## Reaching a chosen minimum direct gap in ZnCdSnO4 (Imma) by adjusting the biaxial strain in the (010) plane

Using GPAW 26.7.0 at the PBEsol level, we search for the biaxial strain in the (010) plane that brings the minimum direct gap of ZnCdSnO4 (Imma) to 0.402 eV within 0.008 eV. Within this study, simulations are restricted to -1.6, -0.8, 0, +0.8 and +1.6 %.

The first run, at +1.6 %, gives 0.363 eV. With the first run at an extreme setting falling short of the target, the search continues only toward the remaining side. At +0.8 %, the value is 0.403 eV. The result agrees with the target of 0.402 eV within the tolerance, and the search is complete.